For CdHgTeS (R3m), the aim is a volume per atom of 27.320 Å³ within 0.200 Å³, reached by varying the share of Cd replaced by Zn. The runs use PBEsol in the unnamed code. Runs can be carried out at 0, 33.3, 66.7 and 100 %, and at no other setting.

The search begins at 33.3 %, where the result is 28.479 Å³. The result lies above the target. Since one run alone does not indicate the direction, a second run follows at 0 %, giving 29.542 Å³. By a linear estimate through the last two points, the target lies at about 70 %. The next run therefore uses 66.7 % and gives 27.453 Å³. This value lies within the tolerance of the target, so the search stops here.